Which of the 9 point defects in crystals that contain nitrogen reaches a defect formation energy of 1.359 eV, within 0.100 eV? We answer this by calculating candidates one at a time with PET-MAD-S 1.6 in UPET. Below are the values of outward shift of the neighbours for all candidates, as obtained in earlier calculations.

| candidate | crystal structure | defect | mean outward shift of neighbours (Å) |
|---|---|---|---|
| In3AsN2 | P6_3mc | N vacancy (site 2 of 2), cell of 35 atoms | 0.0 |
| Zr2HfTiN4 | R3m | Zr vacancy (site 2 of 2), cell of 31 atoms | 0.1 |
| ScInN2 | R-3m | N vacancy (next to 3 In and 3 Sc), cell of 31 atoms | 0.0 |
| Zr2HfTi2N5 | Cm | Ti-on-Zr antisite (site 2 of 2), cell of 30 atoms | −0.1 |
| Ti3MoN2 | Imm2 | Mo-on-Ti antisite (site 3 of 3), −3% biaxial strain in the (001) plane, cell of 30 atoms | 0.1 |
| ZrHfCN | P4/mmm | Hf vacancy, cell of 31 atoms | 0.1 |
| Ta2N | P-31m | Ta vacancy, cell of 26 atoms | 0.1 |
| ZrHf2CN2 | Imm2 | Hf vacancy (site 2 of 2), −1% biaxial strain in the (001) plane, cell of 29 atoms | 0.1 |
| Hf3ZnN | Cmcm | Hf vacancy (14-fold site), cell of 29 atoms | 0.1 |

For point defects in crystals that contain nitrogen, previous results suggest that the outward shift of the neighbours and the defect formation energy tend to rise together: a larger outward shift of the neighbours mostly means a higher defect formation energy. The search makes use of this. The first candidate is the Mo-on-Ti antisite in Ti3MoN2, and its defect formation energy comes out as 1.587 eV. Since the value is too high, we picked the N vacancy in In3AsN2, which has a smaller outward shift of the neighbours of 0.0 Å. The result is 1.296 eV. This is within the tolerance, so this crystal is the one sought.